Tuning the transverse strain of SrTiO3 (cubic perovskite) by strain along [110] under uniaxial stress

This section asks which strain along [110] under uniaxial stress gives SrTiO3 (cubic perovskite) a transverse strain of 0.49 %, within 0.05 %, and answers it with PBEsol calculations in VASP 6.6.1. Calculations can be done at -2, -1, +1 and +2 % and at no other setting.

Starting at +1 %, the result is −0.24 %.

It is known that a crystal that is stretched in one direction usually shrinks across it. With the current value too low, the search continues at −1 %, which yields 0.24 %.

A straight line through the last two runs reaches the target at about −2.0 %. The nearest setting available is −2 %, which gives 0.50 %.

This agrees with 0.49 % to within the tolerance, and the search is complete.